Among 16 crystals of space group C2/m, one with a Fermi velocity of 9.1 ×10⁵ m/s, within 0.3 ×10⁵ m/s, was sought. The Fermi velocity was calculated for one candidate at a time with Quantum ESPRESSO at the PBE level.

From earlier calculations, the following values of volume per atom are available for the candidates.

| candidate | volume per atom (Å³) |
|---|---|
| AlAg | 17.0 |
| HgPd2Pt | 16.7 |
| CuRu | 13.0 |
| Al3Ag | 16.9 |
| MgPb | 26.7 |
| GaAuS2 | 18.4 |
| NiPd | 13.3 |
| NiCu | 11.3 |
| PtIr | 15.0 |
| CoIr2Ru | 13.5 |
| CuAgO2 | 13.0 |
| Se | 23.2 |
| InSb | 27.7 |
| NiCu2Pt | 12.7 |
| V2H | 9.6 |
| InAuS2 | 20.9 |

Since, for crystals of space group C2/m, a larger volume per atom has mostly been accompanied by a higher Fermi velocity in earlier results, candidates are chosen with this in view. A first calculation for NiCu2Pt gave 4.6 ×10⁵ m/s. A result below the target was obtained, so InAuS2 was selected, having a larger volume per atom of 20.9 Å³. The calculation gave 5.1 ×10⁵ m/s. The value falls short of the target. Accordingly, InSb, whose volume per atom is larger at 27.7 Å³, was calculated next and yielded 10.2 ×10⁵ m/s. A linear estimate from the last two results indicated a volume per atom of about 26.2 Å³. The nearest remaining candidate, MgPb (26.7 Å³), yielded 9.2 ×10⁵ m/s. This crystal is therefore the one that was sought, and the search is ended.